At what strain along [110] under uniaxial stress does the transverse strain of BaSrTi2O6 (P4mm) reach -0.42 %, within 0.04 %? We answer this with calculations using PET-MAD-S 1.6+D3(BJ) in UPET. Only the following settings are available for runs: -1.6, -0.8, +0.8 and +1.6 %.

The run at +0.8 % comes first and gives -0.21 %.

Our current result is too high. We know that a crystal that is stretched in one direction usually shrinks across it, and this tells us to move to +1.6 %. There the value is -0.42 %.

We have reached the target of -0.42 % within the tolerance, which ends the search.